To find which of 14 crystals that contain sulfur reaches a minimum direct gap of 1.41 eV within 0.09 eV, we ran revPBE calculations in SIESTA 5.4.2, one candidate at a time. Before these calculations, all structures had already been relaxed with PBE. The table below gives the known mean atomic mass of each candidate.

| candidate | structure | mean atomic mass (u) |
|---|---|---|
| Mg3ZnS4 | Cmmm | 33 |
| Zn5TeSe2S2 | R3m | 68 |
| Zr2HfGeS8 | P-42m | 58 |
| CdPbSeS | R3m | 108 |
| BaHfSO2 | P4mm | 76 |
| KNaH2S2 | Pm | 21 |
| MgCd5Se3S3 | P3m1 | 77 |
| CdPbS2 | R3m | 96 |
| Pb5Te4S | I4/mmm | 158 |
| B2TeS2 | I4_1md | 43 |
| Pb4SeS3 | R-3m | 125 |
| Sr2ScS3F | I4mm | 48 |
| MgPbSeS | R3m | 86 |
| Zn2CdSeS2 | Imm2 | 64 |

For crystals that contain sulfur, earlier results indicated that the minimum direct gap is mostly smaller where the mean atomic mass is higher. The choice was guided by this.

We started with Pb4SeS3, which gave 0.58 eV.

The result fell short of the target, so we went to MgPbSeS, whose mean atomic mass of 86 u is lower. It gave 1.32 eV.

This crystal met 1.41 eV, which ended the search after two runs.